Matching a set elastic constant C11: survey of crystals of space group P3m1 that contain sulfur

We require a crystal, from 14 crystals of space group P3m1 that contain sulfur, whose elastic constant C11 is 101.8 GPa (tolerance 3.0 GPa). Each candidate is calculated in turn with LAMMPS at the Stillinger-Weber level. Earlier calculations give the following values of volume per atom for the candidates.

```
candidate,volume per atom (Å³)
Cd3Hg3SeS5,25.4
ZnCd2S3,23.0
Hg2TeS,29.0
Zn2Cd3HgS6,23.0
Zn5HgS6,20.6
Zn2HgTe2S,26.8
Zn5HgTe3S3,25.0
Cd6TeSe3S2,27.6
Zn2TeS,24.3
Zn5CdSe3S3,22.2
Cd2Hg2SeS3,25.7
ZnHg3Te2S2,27.8
Zn5HgTe5S,27.5
Cd2TeS,29.1
```

Past results for crystals of space group P3m1 that contain sulfur suggest that a larger volume per atom mostly means a lower elastic constant C11, and this is used to guide the search.

Cd3Hg3SeS5 was calculated first and gives 106.2 GPa. Since the value is too high, the search moves to a larger volume per atom and takes Cd2Hg2SeS3 (25.7 Å³), which yields 102.7 GPa. This crystal fits the target, and the search stops here.